The aim was a volume per atom of 17.49 Å³ for Ta (bcc), within 0.03 Å³, by varying the pressure. Calculations used r2SCAN in GPAW 26.7.0. Only 0, 2, 4, 6 and 8 GPa are available as settings for the runs.

The run at 0 GPa gives 18.17 Å³. The current result is too high. Because pressure lowers the volume per atom, the search moved to 4 GPa, which gave 17.83 Å³. From a straight line through the last two results, the target lies at about 8.0 GPa. At 8 GPa, the closest setting, the value is 17.51 Å³. The result is close enough to 17.49 Å³, so no further runs were needed.